The goal is the biaxial strain in the (0001) plane that brings the density of Cd4TeSe2S (P3m1) to 5.665 g/cm³, with a tolerance of 0.020 g/cm³. The runs use PBEsol in GPAW. For this question, the workflow performs runs at -3, -1.5, 0, +1.5 and +3 % and at no intermediate setting.

We start at 0 % and obtain 5.586 g/cm³.

The value so far is too low. Since stretching a crystal usually lowers its density, the search moves to −3 %, which gives 5.778 g/cm³.

A linear estimate from the last two runs puts the target near −1.2 %. We run at −1.5 %, the closest available setting, and obtain 5.678 g/cm³.

That is within the tolerance, which ends the search after three runs.